# Which of the crystals of space group I-4m2 has the wanted elastic constant C33?

Here the question is which of 12 crystals of space group I-4m2 has an elastic constant C33 of 271.8 GPa, within 4.0 GPa. To answer it, I calculate the elastic constant C33 with PBE+D3(BJ) in CP2K, one crystal at a time. The following table lists the volume per atom for every candidate, as known from earlier calculations.

\begin{tabular}{lr}
\hline
candidate & volume per atom (Å³) \\
\hline
Cd3SeS2 & 26.475 \\
Al3As2P & 21.989 \\
LaAlS3 & 25.507 \\
Al2GaSb3 & 29.163 \\
Al2GaN3 & 10.821 \\
Zn3SeS2 & 20.616 \\
AlIn2P3 & 23.757 \\
In3As2N & 23.898 \\
GaIn2N3 & 14.416 \\
Al3SbAs2 & 24.773 \\
SiGe9 & 22.988 \\
Al5Sb3As2 & 26.585 \\
\hline
\end{tabular}

Among crystals of space group I-4m2, a larger volume per atom mostly goes with a lower elastic constant C33, as earlier results show. This tells me which candidate to try.

I begin the search with Zn3SeS2 and obtain an elastic constant C33 of 96.0 GPa. The result lies below the target. Next I take Al2GaN3, with a smaller volume per atom of 10.821 Å³, and obtain 271.3 GPa. That matches the target of 271.8 GPa, and I stop after two runs.